Determination of the biaxial strain in the (001) plane that yields a target volume per atom in Al2InAs2P (I-4m2)

At which biaxial strain in the (001) plane does the volume per atom of Al2InAs2P (I-4m2) come to 23.47 Å³, within 0.02 Å³? This is determined from PBEsol calculations carried out in VASP. Runs can be performed at -0.75, 0, +0.75 and +1.5 % and at no other settings.

The search begins at 0 %, where the value is 23.64 Å³. The current value is too high. It is known that stretching a crystal usually gives it more volume. The search therefore moves to -0.75 %, which yields 23.47 Å³. Since this is within the tolerance, the search terminates here, having required two runs.